The 11 crystals of two elements are searched for a c-axis product of resistivity and mean free path of 20.40 ×10⁻¹⁶ Ω m², within 0.40 ×10⁻¹⁶ Ω m², by calculating one candidate at a time with PBEsol in Quantum ESPRESSO 7.5. The volume per atom of each candidate is known from earlier calculations:

| candidate | structure | volume per atom (Å³) |
|---|---|---|
| ZrAg | P4/nmm | 19.4 |
| AlAg | P4/nmm | 16.2 |
| TiGa3 | I4/mmm | 15.2 |
| AlRu | CsCl type | 13.2 |
| TiAl | P4/mmm | 15.8 |
| MoSb | WC type | 19.3 |
| InPd | WC type | 17.8 |
| RhO2 | rutile | 10.3 |
| TaSi2 | I4/mmm | 14.4 |
| RhIr | R-3m | 13.8 |
| ZrTi | P-3m1 | 19.6 |

Among crystals of two elements, those with a larger volume per atom have mostly had a larger c-axis product of resistivity and mean free path in earlier results, and the choice of candidates follows this. The first candidate is MoSb, with a c-axis product of resistivity and mean free path of 13.70 ×10⁻¹⁶ Ω m². Too low. Next is ZrTi, whose volume per atom is larger at 19.6 Å³, giving 20.47 ×10⁻¹⁶ Ω m². The result is within the tolerance, and this crystal is the one sought.